A band gap of 2.13 eV, to within 0.20 eV, is the aim of a search among 13 crystals of two elements. Candidates are calculated one at a time with PW91 in ABINIT. The crystal structures had been relaxed beforehand with PBE.

The table below gives the mean atomic mass, which is known beforehand for each candidate.

| candidate | mean atomic mass (u) |
|---|---|
| SnO2 (Cc) | 50.2 |
| GeO2 (Cc) | 34.9 |
| VW (CsCl type) | 117.4 |
| MgO2 (rutile) | 18.8 |
| SiC (P6_3mc) | 20.0 |
| SiO2 (P3_221) | 20.0 |
| SiO2 (Cc) | 20.0 |
| ZrO2 (P4_2/nmc) | 41.1 |
| VW (Cmmm) | 117.4 |
| AlN (zinc blende) | 20.5 |
| TiTa (P4/mmm) | 114.4 |
| FeCo (CsCl type) | 57.4 |
| PdGe (zinc blende) | 89.5 |

Earlier results for crystals of two elements indicate that a higher mean atomic mass mostly comes with a smaller band gap, and the candidates are chosen with this in mind.

For GeO2, taken first, the band gap is found to be 3.34 eV.

The value lies above the target. The next candidate, FeCo, has a higher mean atomic mass (57.4 u) and yields 0.00 eV.

With a straight line through the last two results, the target is placed at a mean atomic mass of about 43.1 u. Of the candidates left, ZrO2 is nearest, at 41.1 u, and the result is 4.03 eV.

Linear estimation from the last two results gives a mean atomic mass of about 48.8 u. The nearest remaining candidate, SnO2 (50.2 u), is calculated and gives 2.07 eV.

The target is met by this crystal, so no further candidates are examined.